The goal is a mean nearest-neighbour distance of 1.9158 Å for AlGa2N3 (Imm2), within 0.0005 Å. We vary the strain along [010] under uniaxial stress and calculate each setting with PBEsol in the unnamed code. Only -1, 0, +1 and +2 % are available as settings for the runs.

We start at 0 % and get 1.9095 Å.

So far the result is too low. We know that stretching a crystal usually moves its atoms apart, so the next run uses +2 % and gives 1.9157 Å. With this result inside the tolerance, the search is complete.